At what biaxial strain in the (111) plane does the volume per atom of Bi2O3 (Fd-3m) come to 17.44 Å³, within 0.02 Å³? To find out, we ran r2SCAN+D3(BJ) calculations in VASP 6.6.1 at several settings. The settings open to us are -0.5, 0, +0.5 and +1 %, and no runs are possible in between.

At 0 %, the first calculation yields 17.49 Å³.

Our current value is too high. Physics points the way here: stretching a crystal usually gives it more volume. Following that, we moved to -0.5 % and obtained 17.37 Å³. We have to stop here without a match. The settings -0.5 % and 0 % sit next to each other, and their results bracket the target of 17.44 Å³, but both miss it by more than the tolerance allows. The better one is 0 %, at 17.49 Å³, and a straight line between them crosses the target near -0.21 %.